We search for the pressure that brings the volume per atom of CaZn2Sb2 (P-3m1) to 24.307 Å³ within 0.050 Å³, using PBEsol in VASP. The available runs cover 0, 0.5, 1, 1.5 and 2 GPa and no settings in between.

At 0 GPa, the first run yields 24.819 Å³. The current result is too high, and pressure lowers the volume per atom. The search therefore tries 0.5 GPa next and obtains 24.573 Å³. The linear estimate from the last two runs puts the target near 1.04 GPa. We run the closest setting, 1 GPa, and get 24.339 Å³. The result lies within the tolerance, which ends the search after three runs.

The following table collects all runs from this study in the order they were carried out.

\begin{tabular}{lr}
\hline
pressure (GPa) & volume per atom (Å³) \\
\hline
0 & 24.819 \\
0.5 & 24.573 \\
1 & 24.339 \\
\hline
\end{tabular}